Calculations with GFN1-xTB (tblite) are used to find the strain along [100] under uniaxial stress that brings the band gap of AlB3N4 (Pm) to 0.90 eV, within 0.01 eV. Calculations are available only at the following settings: -1, 0, +1 and +2 %.

Starting at 0 %, the calculation returns 0.86 eV. The value falls short of the target, and the direction of change is not yet known. A run at +1 % gives 0.90 eV. The target of 0.90 eV is thus reached within tolerance after two runs.